# Finding the pressure that gives Ni2Si (P6_3/mmc) the wanted lattice parameter c

The target is a lattice parameter c of 4.836 Å for Ni2Si (P6_3/mmc), within 0.006 Å. I varied the pressure and calculated each setting with PBEsol in Quantum ESPRESSO 7.5. The settings available to me are 0, 5, 10 and 15 GPa, and nothing in between.

The first run, at 0 GPa, gives 4.914 Å.

Right now the value is too high. Since pressure usually shortens the lattice parameters, I moved to 5 GPa. The value there is 4.874 Å.

The linear estimate from the last two runs is about 9.7 GPa. I used 10 GPa, the closest setting, and got 4.833 Å.

This one is within the tolerance. The search is finished.